**The band gap of crystals that contain germanium: a search for a given value**

Calculations with PBE in the unnamed plane-wave code are performed on one candidate at a time to find which of 10 crystals that contain germanium has a band gap of 1.5 eV, within 0.1 eV.

Values of the mean nearest-neighbour distance are available from earlier calculations for all candidates and are collected in the table below.

| candidate | structure | mean nearest-neighbour distance (Å) |
|---|---|---|
| Si2Ge2C | Cm | 2.1464 |
| ZnGeN2 | P2_1/c | 1.9105 |
| Hf3GeO8 | P-4m2 | 2.0139 |
| SiGeO4 | I-4 | 1.6567 |
| SiGeN2O | P2_1 | 1.7072 |
| GeI2 | rutile | 3.0143 |
| Fe3Co4Ni2Ge3 | P-3m1 | 2.4705 |
| Lu2Ge2O5 | P-3m1 | 2.2803 |
| Ge2PbC | P-6m2 | 2.2037 |
| SiGe2Pb | Pmn2_1 | 2.5054 |

Among crystals that contain germanium, a larger mean nearest-neighbour distance has been found in earlier results to go mostly with a smaller band gap, and the selection was guided accordingly.

For SiGe2Pb, the first crystal calculated, the band gap comes out as 0.0 eV. The result lies below the target. Accordingly, Si2Ge2C, whose mean nearest-neighbour distance of 2.1464 Å is smaller, is calculated next and gives 0.0 eV. This result is too low, so a crystal with a smaller mean nearest-neighbour distance is taken next: SiGeN2O, with a mean nearest-neighbour distance of 1.7072 Å. It gives 3.6 eV. From a straight line through the last two points, the target is expected near a mean nearest-neighbour distance of 1.9634 Å. Among those remaining, Hf3GeO8 (2.0139 Å) is nearest, and its calculation gives 1.0 eV. A straight-line estimate through the latest two results gives a mean nearest-neighbour distance of about 1.9549 Å. Of the candidates not yet calculated, ZnGeN2 lies nearest, at 1.9105 Å, and yields 1.5 eV. The target of 1.5 eV is reached within the tolerance, and the search was completed after five runs with this crystal.